Among 11 crystals that contain indium, you look for a mean nearest-neighbour distance of 1.6615 Å, with a tolerance of 0.0300 Å. The calculations run one by one in VASP with r2SCAN+rVV10. The table gives the mean atomic mass, already known, for every candidate.

| candidate | structure | mean atomic mass (u) |
|---|---|---|
| GaInN2 | P4/mmm | 53.14 |
| InAlN2 | P3m1 | 42.45 |
| Li2InPd | F-43m | 58.78 |
| InN | WC type | 64.41 |
| InBP2 | P-3m1 | 46.89 |
| LiInO2 | R-3m | 38.44 |
| InAlSb2 | P-4m2 | 96.33 |
| Al3InB2N6 | Cm | 25.12 |
| In4AsP3 | Amm2 | 78.39 |
| InGeSbTe4 | Cm | 117.09 |
| InCu7O4 | P2/m | 51.97 |

The choice follows a trend from earlier results for crystals that contain indium. Where the mean atomic mass is higher, the mean nearest-neighbour distance is mostly larger as well.

For In4AsP3, the first candidate, you obtain 2.5583 Å. Too high, so you choose Al3InB2N6, whose mean atomic mass is lower at 25.12 u. The calculation gives 1.6603 Å. The value is close enough to 1.6615 Å, so this crystal is the answer.